# Finding the strain along [010] under uniaxial stress that gives TaNbPdS6 (Cm) a chosen volume per atom

Using VASP 6.6.1 with PBE+D3(BJ), runs at several values of the strain along [010] under uniaxial stress are made until the volume per atom of TaNbPdS6 (Cm) is within 0.010 Å³ of 18.715 Å³. Runs are available only at the following settings: 0, +0.75, +1.5 and +2.25 %.

The first run, at +0.75 %, gives 18.634 Å³.

So far the result is too low. It is known that stretching a crystal usually gives it more volume, which points the search toward +1.5 %. That run gives 18.713 Å³. This result is close enough to the target of 18.715 Å³, and the search stops after two runs.